The aim is to find, among 10 crystals of space group Immm, one with a mean nearest-neighbour distance of 2.830 Å, within 0.030 Å. Candidates are calculated one after another with PET-OMAD-S in UPET 0.3.1. The mean atomic mass of every candidate is known beforehand:

```
candidate,mean atomic mass (u)
Ta6NbC7,90
HfTiSi2O8,34
Sn3SeS2,83
ZrTa2C3,82
Sn3PbO8,58
HfTa2C3,96
AgAu2,167
Ta2VC3,75
Al2Ga,41
TiTa2C3,74
```

The search relies on a trend seen in earlier results for crystals of space group Immm. Those with a higher mean atomic mass mostly have a larger mean nearest-neighbour distance. The search starts with Ta2VC3, which gives 2.153 Å. The value lies below the target, so the next candidate needs a higher mean atomic mass. AgAu2, with 167 u, gives 2.841 Å. That matches the target of 2.830 Å, so this is the crystal sought. The search stops here.